# The share of Ga replaced by Al that gives Ga3In3AsP5 (Cm) a chosen volume per atom

The search varies the share of Ga replaced by Al until the volume per atom of Ga3In3AsP5 (Cm) matches 23.97 Å³ within 0.01 Å³, using PBE in VASP. Only the settings 0, 33.3, 66.7, 83.3 and 100 % are available for this search.

The initial setting is 66.7 %, and the result is 23.90 Å³. The value is too low, and a single run gives no direction, so the next run uses 100 %. It yields 23.87 Å³. The step went the wrong way, so the run at 0 %, on the other side, follows and gives 23.97 Å³. This result is close enough to 23.97 Å³, and the search ends after three runs.